Selecting among crystals that contain barium by band gap

The search asks which of 11 crystals that contain barium has a band gap of 1.46 eV, within 0.10 eV. The band gap is calculated with G0W0@PBE in ABINIT 10.8.3, one candidate at a time. The crystal structures used here had already been relaxed with PBE before these calculations were run.

The table below gives the mean atomic mass of each candidate, which was already known before the search began.

| candidate | structure | mean atomic mass (u) |
|---|---|---|
| BaTiO3 | cubic perovskite | 47 |
| CsBa2PCl2 | P-6m2 | 85 |
| BaMg2Bi2 | P-3m1 | 121 |
| Ba2NF | P-3m1 | 77 |
| BaZrO3 | cubic perovskite | 55 |
| BaS2 | C2/c | 67 |
| BaMg2Sb2 | P-3m1 | 86 |
| BaTiO3 | R3m | 47 |
| BaS | rock salt | 85 |
| BaSrF4 | P4/mmm | 50 |
| BaTe | rock salt | 132 |

For crystals that contain barium, earlier results show that the mean atomic mass and the band gap mostly move in opposite directions, with a higher mean atomic mass usually meaning a smaller band gap. This pattern guided which candidates were tried.

1. A first calculation, for BaS2, returns 3.23 eV.
2. To bring the value down, the search turns to BaMg2Sb2, which has a higher mean atomic mass of 86 u. Its result is 1.45 eV.

With this the search ended, since this crystal meets the target of 1.46 eV, after two runs in total.